The question here was which of the 10 crystals of space group C2/m that contain chlorine reaches a band gap of 3.68 eV to within 0.10 eV. I used PBE+D3(BJ) in GPAW and calculated the candidates one after the other.

I started from the known mean atomic mass of the candidates, listed below.

| candidate | mean atomic mass (u) |
|---|---|
| CuBiCl4 | 69.1 |
| CuAsCl4 | 46.7 |
| CuSbCl4 | 54.5 |
| AuBiCl4 | 91.3 |
| Bi4P3Cl3 | 103.5 |
| Mg2BrCl3 | 39.1 |
| Sc2Bi2As3Cl3 | 83.9 |
| TlAuCl4 | 90.5 |
| AgBiCl4 | 76.4 |
| GaCl3 | 44.0 |

Among crystals of space group C2/m that contain chlorine, a higher mean atomic mass mostly goes with a smaller band gap, according to earlier results. This helped me decide which candidate to try. I began the search with Mg2BrCl3 and obtained 5.20 eV. To bring the result down, I went to CuSbCl4, which has a higher mean atomic mass (54.5 u). Its result was 0.57 eV. Using the last two results for a linear estimate, I expected the target at a mean atomic mass of about 44.2 u. Among the remaining crystals, GaCl3 with 44.0 u was the nearest, and its result was 3.44 eV. In the end, the search gave no crystal in the range I needed. My results and the search rule placed the wanted mean atomic mass between 39.1 u and 44.0 u, and none of the candidates still open to me has a value there. The nearest result I obtained belongs to GaCl3, with 3.44 eV.